**Which of the crystals of three elements has the wanted minimum direct gap?**

The goal is a minimum direct gap of 1.909 eV, within 0.200 eV. There are 13 crystals of three elements to choose from, and each is calculated with G0W0@PBEsol in VASP 6.6.1 only when needed. Before these calculations, the structures had been relaxed with another method, PBE+D3(BJ).

For every candidate, the mean atomic mass is already available:

```
candidate         mean atomic mass (u)
WTeSe (P-6m2)                   130.14
W2TeSe3 (Pmn2_1)                122.03
GaBP2 (R3m)                      35.62
RbHO (P2_1/m)                    34.16
WMoS4 (Pm)                       68.01
ScGaS3 (P3m1)                    42.17
WMoSe4 (Pmma)                    99.28
LiHO (P2_1/m)                     7.98
Ga2TeSe (R3m)                    86.50
Ga4SeS3 (P3m1)                   56.76
InTeCl (P6_3mc)                  92.62
MgTiO3 (P4mm)                    24.03
Al4Se3S (P3m1)                   47.11
```

The choice is guided by earlier results for crystals of three elements, where a smaller minimum direct gap is mostly found together with a higher mean atomic mass.

First, Al4Se3S is calculated, giving 3.175 eV.

That is too high, so the next candidate should have a higher mean atomic mass: WMoS4, with 68.01 u. It gives 1.984 eV.

Since the result lies within the tolerance, the search is over and this crystal is the one sought.